For LiVO3 (C2/c), the strain along [001] under uniaxial stress giving a volume per atom of 11.58 Å³, within 0.01 Å³, is located through PET-MAD-S 1.6 calculations in UPET. Calculations can be set up at -3, -1.5, 0, +1.5 and +3 % and at no other settings.

At 0 %, the result is 11.61 Å³. The current value is too high, and stretching a crystal usually gives it more volume. The search therefore moves to -1.5 %. The result there is 11.57 Å³. This is close enough to 11.58 Å³. The search is complete.